Among 12 crystals that contain sulfur, we look for a formation energy of -2.03 eV/atom with a tolerance of 0.05 eV/atom. The formation energy of each candidate is calculated with WC in SIESTA 5.4.2, one at a time.

For every candidate, the mean atomic mass is already known. It is listed in the table below.

| candidate | structure | mean atomic mass (u) |
|---|---|---|
| Li3AlGa2S6 | C2/m | 31.6 |
| CsInS2 | I4/mcm | 78.0 |
| MgIn2S4 | spinel | 54.6 |
| CaZnSO | Pmm2 | 38.4 |
| Li3AlGa2SO5 | P1 | 24.9 |
| Zn3Be2Se2S3 | R3m | 46.8 |
| GaInS3 | Cc | 56.1 |
| MgZn2CdS4 | P3m1 | 49.5 |
| ZnCd3Te2S2 | Pm | 90.2 |
| Cd2PbS3 | Cmmm | 88.0 |
| MoSnS4 | Imma | 57.1 |
| RbLaSn2S6 | P4/mmm | 65.4 |

For crystals that contain sulfur, earlier results give a useful rule: when the mean atomic mass is higher, the formation energy is mostly higher too. The choice below follows this rule. We start with CsInS2, which gives -1.05 eV/atom. The value exceeds the target, so a crystal with a lower mean atomic mass comes next. For CaZnSO, with 38.4 u, the result is -1.62 eV/atom. This is too high, so the next candidate should have a lower mean atomic mass. We take Li3AlGa2SO5, whose mean atomic mass is 24.9 u. It gives -2.05 eV/atom. This crystal meets the target of -2.03 eV/atom within the tolerance. The search ends here, after three runs.